**Band gap of MgZn3O4 (Cmc2_1) as a function of share of Zn replaced by Cd**

For MgZn3O4 (Cmc2_1), we look for the share of Zn replaced by Cd that brings the band gap to 0.61 eV, to within 0.02 eV, using AM05 calculations in VASP. The geometries come from an earlier relaxation with r2SCAN. Runs can be done only at 0, 16.7, 66.7, 83.3 and 100 %, and at no other settings.

First up is 83.3 %, giving 0.55 eV.

The result falls short of the target. To see which way to go, a second run at 100 % follows, giving 0.52 eV.

A linear estimate from the last two runs points to about 50 %. The closest setting we can use is 66.7 %, and it gives 0.65 eV.

None of the available settings works. Results for 66.7 % and 83.3 % lie on either side of 0.61 eV, and there is no setting in between. Of the two, 66.7 % is closer at 0.65 eV, and a straight-line estimate reaches 0.61 eV at about 73 %.